Looking through crystals of space group R-3m for the right Fermi velocity

The question was which of these 14 crystals of space group R-3m reaches a Fermi velocity of 7.79 ×10⁵ m/s, give or take 0.20 ×10⁵ m/s. I worked through them one by one with PBE in GPAW. I should mention that the geometries were relaxed beforehand with PBEsol. I already had the mean atomic mass for all of them:

| candidate | mean atomic mass (u) |
|---|---|
| ZrMoN2 | 53.80 |
| NbW | 138.37 |
| FePd | 81.13 |
| GaAlSb2 | 85.06 |
| TiNbSi2 | 49.24 |
| W3Mo | 161.87 |
| AgPt | 151.48 |
| TiCrC2 | 30.97 |
| TiTaSi2 | 71.25 |
| CoGe | 65.78 |
| TiVSi2 | 38.74 |
| Hg2SeS | 128.05 |
| LiNiO2 | 24.41 |
| ZnPbTe2 | 131.94 |

Among crystals of space group R-3m, a higher mean atomic mass has mostly gone with a higher Fermi velocity in earlier results. I let that steer which candidate to try. The first candidate was ZrMoN2. Its Fermi velocity is 4.84 ×10⁵ m/s. Too low. Next I took Hg2SeS, whose mean atomic mass is higher (128.05 u), and got 5.66 ×10⁵ m/s. That was too low. I tried W3Mo next, with a mean atomic mass of 161.87 u, which is higher, and found 7.82 ×10⁵ m/s. So this is the crystal I was looking for, and I stopped after three runs.